To find which of 15 crystals that contain aluminium has a formation energy of −1.79 eV/atom within 0.09 eV/atom, I calculated the candidates one by one with MACE-MPA-0 in MACE.

Each candidate's volume per atom was already available from earlier calculations. I list them here.

| candidate | volume per atom (Å³) |
|---|---|
| CdAl2O4 (Pnma) | 10.8 |
| AlAgSe2 (I-42d) | 25.4 |
| Ta4Al11Ni (C222) | 15.2 |
| Al4SbAs2N (R3m) | 21.3 |
| VMn2Al (P4_2/mmc) | 12.4 |
| Al2Ni (C2/c) | 13.3 |
| GaAlSb2 (Pmn2_1) | 29.8 |
| La2AlBiO6 (C2/m) | 14.0 |
| LiHf2AlO6 (P4/mmm) | 13.5 |
| AlPtIrAs (Pmn2_1) | 16.0 |
| Al7Co2Ni5 (P2/m) | 11.9 |
| Al2B3Sb5 (C2) | 22.4 |
| Sc2AlGaS5O (Cm) | 18.7 |
| Al9AgIrRu (P4mm) | 14.9 |
| Ti2AlGa (Cmmm) | 15.9 |

For crystals that contain aluminium, earlier calculations show that the formation energy mostly rises with the volume per atom: a larger volume per atom usually comes with a higher formation energy. This guided my choice.

Starting with CdAl2O4, I obtain −2.49 eV/atom. The value is below the target. Moving to a larger volume per atom, I calculated Al9AgIrRu, whose volume per atom is 14.9 Å³, and found −0.26 eV/atom. Linearly, the last two results suggest a volume per atom of roughly 12.1 Å³. The nearest remaining candidate, Al7Co2Ni5 (11.9 Å³), gives −0.64 eV/atom. Based on the results so far and the rule that guided the search, the crystal I was looking for should have a volume per atom between 10.8 Å³ and 11.9 Å³. None of the candidates I had not yet tried falls in that range, so I ended the search after three runs. The closest result was that of CdAl2O4, with −2.49 eV/atom.